To find which of 14 crystals that contain antimony has an elastic constant C11 of 107 GPa within 8 GPa, candidates are calculated singly with PBEsol in Quantum ESPRESSO 7.5. For each candidate, the volume per atom is known from earlier calculations:

| candidate | structure | volume per atom (Å³) |
|---|---|---|
| AlB2SbP2 | I-4m2 | 16.43 |
| BaAuSb | P6_3/mmc | 30.12 |
| K2SrSb2O7 | I4/mmm | 14.28 |
| Al2GaSb2As | I-4m2 | 26.69 |
| B2SbP | R3m | 14.62 |
| AlB2SbP2 | P3m1 | 16.59 |
| MgNi2Sb | Heusler | 14.18 |
| Al3Sb2As | I-4m2 | 26.95 |
| B2SbAs | P-4m2 | 15.67 |
| InBSbP | P3m1 | 21.40 |
| LiZnSb | half-Heusler | 20.65 |
| Sr2SbF | P4/mmm | 28.54 |
| TaFeSb | half-Heusler | 16.99 |
| Al2GaSbP2 | I-4m2 | 22.92 |

The choice among crystals that contain antimony is guided by earlier results. Within crystals that contain antimony, a larger volume per atom mostly comes with a lower elastic constant C11. Sr2SbF comes first and gives an elastic constant C11 of 82 GPa. This is too low, so a crystal with a smaller volume per atom is next: Al3Sb2As, at 26.95 Å³. It gives 107 GPa. Al3Sb2As yields 107 GPa and ends the search after two runs.